The aim is to find, among 9 crystals of space group P4/mmm that contain molybdenum, a crystal whose volume per atom is 12.3 Å³ within 0.1 Å³. Each candidate is calculated in turn with EAM in LAMMPS.

Already available for each candidate is its mean atomic mass, as follows.

| candidate | mean atomic mass (u) |
|---|---|
| TiTa4Mo5 | 125.1 |
| TaW2Mo | 161.1 |
| TaMo | 138.4 |
| WMo2 | 125.2 |
| Co6WMo | 79.2 |
| WMo5 | 110.6 |
| Ta3WMo2 | 153.1 |
| Ta4WMo5 | 138.7 |
| Ta5CoMo4 | 134.7 |

Earlier results for crystals of space group P4/mmm that contain molybdenum link mean atomic mass and volume per atom: where the mean atomic mass is higher, the volume per atom is mostly larger. This rule guides the search.

TaMo comes first. Its volume per atom is 16.7 Å³. Too high, so the search moves to a lower mean atomic mass. Co6WMo, at 79.2 u, gives 12.3 Å³. This crystal meets the target within the tolerance, which ends the search.